Our question concerns Nb3V3Sn2 (R32): which biaxial strain in the (0001) plane yields a density of states near the Fermi level of 1.289 states/eV per atom within 0.007 states/eV per atom? We proceed by running PBE calculations in GPAW. The crystal structures had been relaxed beforehand with a different method, LDA. Since calculations could be done at -0.8, 0, +0.8 and +1.6 % only, the question must be answered among these values.

We begin at −0.8 % and obtain 1.388 states/eV per atom. The first run used a setting at the end of the available range, and its result was too high. Only settings on one side therefore remain, and the next to try is +0.8 %, which gives 1.292 states/eV per atom. That settles it: +0.8 % gives 1.292 states/eV per atom, close enough to 1.289 states/eV per atom.